## Target lattice parameter a for ZnSnBr6 (single layer) through adjustment of the share of Br replaced by I

This section describes a search: at which share of Br replaced by I does the lattice parameter a of ZnSnBr6 (single layer) come to 6.93 Å, within 0.03 Å? The calculations were done with PBEsol, using CP2K. The choice is limited to 0, 33.3, 66.7 and 100 %. Runs at other settings are not possible.

A first run at 33.3 % yields 6.80 Å.

This is too low, and one run does not tell us which way to go, so a second run is made at 100 %. It gives 7.13 Å.

Drawing a straight line through the last two results, we expect the target at about 60 %. The nearest setting we can use is 66.7 %, and it gives 6.94 Å.

This is within the tolerance, so the search ends here.